At what biaxial strain in the (001) plane does the density of Mg3BN3 (P4/mmm) come to 2.69 g/cm³, within 0.01 g/cm³? I answered this with PET-OMat-S calculations in UPET 0.3.1. In practice, runs were possible at the following settings and no others: -2, -1, 0, +1 and +2 %.

The search began with a run at 0 %, giving 2.73 g/cm³. It is known that stretching a crystal usually lowers its density. As the result up to this point was too high, this pointed towards +1 %, which gave 2.69 g/cm³. This lies close enough to the target of 2.69 g/cm³, and the search was therefore stopped after two runs.